Calculations with PBEsol, run in VASP, are used to find the share of F replaced by H that brings the formation energy of La4N3F3 (P2/m) to -1.357 eV/atom, allowing 0.100 eV/atom either way. Only certain settings are open to the calculations here, namely 0, 33.3, 66.7 and 100 %.

Starting at 33.3 %, we obtain -2.069 eV/atom. The result lies below the target. To learn which way to move, we need a second point, so the next run is at 0 %. It comes out at -2.552 eV/atom.

The last change made matters worse, so we switch to the other side and run at 100 %. The result is -1.102 eV/atom. Because the target falls between the results for 33.3 % and 100 %, the next setting is 66.7 %, which lies between them. It gives -1.585 eV/atom. The target of -1.357 eV/atom falls in the gap between two neighbouring settings, 66.7 % and 100 %, and neither result is within the tolerance. The search therefore stops with 66.7 % as the closest, at -1.585 eV/atom. Drawing a straight line between the two results suggests the target would be met at about 82 %.

The table below lists every calculation described above, in the order in which it was carried out.

```
share replaced (%)  formation energy (eV/atom)
33.3                                    -2.069
0                                       -2.552
100                                     -1.102
66.7                                    -1.585
```